Which of 15 crystals that contain scandium has a density of 3.83 g/cm³, within 0.10 g/cm³? We calculated the density with PBEsol in the unnamed code, one candidate at a time. The table gives the mean atomic mass, known beforehand for all candidates.

| candidate | mean atomic mass (u) |
|---|---|
| LuScNb2O8 (I-4m2) | 44.5 |
| ScB3N4 (P-43m) | 16.7 |
| ScCu3 (I4/mmm) | 58.9 |
| Sc2O (I4_1/amd) | 35.3 |
| Sc3RuC4 (Immm) | 35.5 |
| ScZn3C2 (P6/mmm) | 44.2 |
| Sc3Al2BN6 (C2/m) | 23.6 |
| Sc2Al2Ga2InN7 (Imm2) | 35.4 |
| LaScAl2O6 (P2_1/c) | 33.4 |
| Sc3Al2N5 (Immm) | 25.9 |
| ScIn3N4 (R3m) | 55.7 |
| CuScO2 (R-3m) | 35.1 |
| Sc7AlN8 (Fmm2) | 28.4 |
| Sc2InN3 (P2_1/m) | 41.1 |
| LaSc3InN5 (Imm2) | 45.9 |

We guided the choice by a trend seen in earlier results for crystals that contain scandium. Those with a higher mean atomic mass mostly show a higher density.

The first calculation, for ScIn3N4, gives 6.11 g/cm³. The value is too high. The next candidate, LaScAl2O6, has a lower mean atomic mass of 33.4 u and gives 4.53 g/cm³. A linear estimate places the target near a mean atomic mass of 23.5 u. The closest remaining candidate is Sc3Al2BN6, with 23.6 u, which gives 3.77 g/cm³. It is therefore the crystal we were looking for. The search took three runs.